Determination of the share of Mg replaced by In that yields a prescribed lattice parameter b in Mg3ZnO4 (Pmmm)

The aim is a lattice parameter b of 4.288 Å for Mg3ZnO4 (Pmmm), with a tolerance of 0.006 Å. The required share of Mg replaced by In is located by a series of PBEsol calculations in the unnamed plane-wave code. The settings considered here are restricted to 0, 4.17, 8.33 and 16.67 %.

Starting at 0 %, the calculation gives 4.225 Å. The first calculation used the setting at one end of the range and gave a value below the target. The search was accordingly restricted to the remaining side, where 4.17 % yielded 4.253 Å. From a straight line through the two most recent results, the target is expected at about 9.4 %. The run is made at 8.33 %, the nearest available setting, and gives 4.284 Å. The result is therefore sufficiently close to the target of 4.288 Å, and no further runs were needed.